## Finding the biaxial strain in the (010) plane at which SiGeSn2O8 (Cmmm) reached a chosen density

We searched for the biaxial strain in the (010) plane at which SiGeSn2O8 (Cmmm) had a density of 6.392 g/cm³, allowing a deviation of 0.008 g/cm³. All runs used PBEsol in VASP 6.6.1. We restricted ourselves to -1.5, -1, -0.5 and 0 %, because no calculations could be carried out at any other setting.

As a starting point we chose 0 %. The result was 6.226 g/cm³. We were too low at this stage. Since stretching a crystal usually lowers its density, we moved to -0.5 %, on the side that should correct this. That run gave 6.281 g/cm³.

Using a linear estimate from the last two runs, we expected the target at about -1.51 %. The run at -1.5 %, the nearest available setting, gave 6.392 g/cm³. Since this was close enough to the target of 6.392 g/cm³, no further runs were needed.

The following table summarizes each run described above, from the first to the last.

| strain (%) | density (g/cm³) |
|---|---|
| 0 | 6.226 |
| -0.5 | 6.281 |
| -1.5 | 6.392 |